**Screening crystals that contain magnesium by mean nearest-neighbour distance**

The aim is to find, among 13 crystals that contain magnesium, one with a mean nearest-neighbour distance of 1.9716 Å, within 0.0400 Å. Candidates are calculated one by one with PBE+D3 in Quantum ESPRESSO.

Known mean atomic masses of the candidates:

| candidate | mean atomic mass (u) |
|---|---|
| MgZnO2 (P3m1) | 30 |
| Mg2SiO4 (spinel) | 20 |
| Mg3P2 (Pn-3m) | 27 |
| MgCO3 (R-3c) | 17 |
| Mg2Sn (antifluorite) | 56 |
| MgBr2 (CdI2 type) | 61 |
| MgZnO2 (R3m) | 30 |
| MgZnCdS3 (P3m1) | 50 |
| Mg4SiSnO8 (F-43m) | 27 |
| MgZn2CdO4 (I4/mmm) | 41 |
| MgZnO2 (P4/mmm) | 30 |
| MgIn2O4 (spinel) | 45 |
| MgZnTe2 (P-4m2) | 86 |

For crystals that contain magnesium, earlier results show mean atomic mass and mean nearest-neighbour distance mostly rising together. A higher mean atomic mass therefore points to a larger mean nearest-neighbour distance.

The first run, on MgZnTe2, yields 2.6910 Å.

A lower mean atomic mass should lower the result, so MgZnCdS3 (50 u) follows and gives 2.4064 Å.

Too high, so the search moves to a lower mean atomic mass and takes MgZnO2 (P3m1) (30 u), which yields 1.9845 Å.

The search ends here. This crystal meets the target of 1.9716 Å.